We ask at which biaxial strain in the (11-20) plane the volume per atom of CdS (NiAs type) reaches 21.747 Å³, within 0.030 Å³. We answer this with PBE calculations in VASP 6.6.1. Calculations are available only at 0, +1, +2 and +3 %.

Our first run uses +2 % and returns 21.535 Å³. The current result is too low. It is known that stretching a crystal usually gives it more volume. This points to +3 %, which yields 21.762 Å³. With this result inside the tolerance, the search stops.